Searching crystals that contain oxygen for a given formation energy

The task is to find a crystal with a formation energy of −1.3653 eV/atom, within 0.1000 eV/atom, among 13 crystals that contain oxygen. Each candidate is calculated separately with r2SCAN+rVV10 in VASP.

For each candidate, the volume per atom is already known from previous calculations. The table below shows these values.

```
candidate,structure,volume per atom (Å³)
Ce2TiO6,P-3m1,11.92
CrClO,Pmmn,15.71
WGeO4,Pnna,12.93
Na2NbSbO6,R-3,11.68
ZnCdPbO3,P4mm,15.78
PtIrO4,P-3m1,11.47
NaSn2BiO6,P4/mmm,12.97
Zr2HfTiO8,I-42m,10.90
Sr2ZnWO6,Fm-3m,12.52
SnPb3O6,R3,16.59
CaSnO3,R-3,13.30
ZrHfGe2O8,I-4m2,11.70
CdSnBr2O2,P4mm,19.26
```

Earlier results for crystals that contain oxygen show that those with a larger volume per atom mostly have a higher formation energy. This trend guides the choice of the next candidate. A first calculation for CdSnBr2O2 gives a formation energy of −1.1906 eV/atom. Too high a result points to a crystal with a smaller volume per atom. The choice is SnPb3O6, with 16.59 Å³. It yields −1.4167 eV/atom. The result falls within the tolerance around the target. This crystal is therefore the one looked for, found after two runs.